This part of the work searches over biaxial strain in the (100) plane for MoB (Cmcm) until its mean nearest-neighbour distance matches 2.082 Å to within 0.001 Å, using r2SCAN calculations in the unnamed plane-wave code. The available settings are -0.5, 0, +0.5 and +1 %, and nothing in between can be run.

We started at −0.5 % and got 2.077 Å.

So far the result is too low. Since stretching a crystal usually moves its atoms apart, we moved to +0.5 % next, and that gave 2.087 Å.

From the last two points, a straight line hits the target at roughly 0.00 %. The closest setting on offer is 0 %, with a result of 2.082 Å.

That result falls inside the tolerance, which completes the search.